Searching crystals of space group Cm for a wanted effective electron mass

Out of 9 crystals of space group Cm, we want the one with an effective electron mass of 0.990 mₑ, within 0.008 mₑ. Calculations use r2SCAN in VASP 6.6.1 and treat one candidate at a time. From earlier calculations we have the following values of band gap for the candidates.

```
candidate       band gap (eV)
AlIn4As3P2              0.797
YAl4Ga3N8               2.794
Al2Ga4SbAs3P2           0.827
NaLaZrHfO6              4.436
Al3Ga2InN6              2.474
Mg2Zn3Cd2HgTe8          1.365
AlGa2In2As4P            0.855
Al2Ga2InAs5             1.277
Ge3Sb2Te3S3             0.437
```

Earlier results for crystals of space group Cm show that those with a larger band gap mostly have a larger effective electron mass. We use this to decide which candidate to try next.

For Mg2Zn3Cd2HgTe8, the first crystal we calculate, the effective electron mass is 0.120 mₑ. The result is below target, so NaLaZrHfO6, with a larger band gap of 4.436 eV, is next. It gives 0.985 mₑ. That makes it the crystal we set out to find.